Pressure as a means of setting the density of Ti3AlN (Pm-3m)

The question addressed here is what pressure gives Ti3AlN (Pm-3m) a density of 4.53 g/cm³, allowing a deviation of 0.01 g/cm³. It is answered by calculations with PBEsol in VASP 6.6.1. The setting may take the values 0, 1.5, 3 and 6 GPa and no others.

A first calculation at 0 GPa gives a value of 4.49 g/cm³.

So far the value is too low. It is known that pressure raises the density. The search therefore continues with 3 GPa, and the result is 4.57 g/cm³.

From a linear estimate based on the last two runs, about 1.5 GPa is expected to give the target. The calculation is therefore run at 1.5 GPa and returns 4.53 g/cm³.

The result is within the tolerance, so no further runs are needed. The search required three runs in total.